Calculations with PET-OMAD-S in UPET 0.3.1 were used to establish the biaxial strain in the (100) plane at which TaW3Si3Ge (Pmm2) attained a density of 12.51 g/cm³, with a tolerance of 0.01 g/cm³. The grid of settings comprised -2.4, -1.6, -0.8 and 0 % only.

The first run, at 0 %, gave 12.35 g/cm³.

The run so far had given a value that was too low. The next setting, −1.6 %, was taken on the side indicated because stretching a crystal usually lowers its density. It yielded 12.51 g/cm³. The result met the target of 12.51 g/cm³ within the tolerance, so no further runs were made.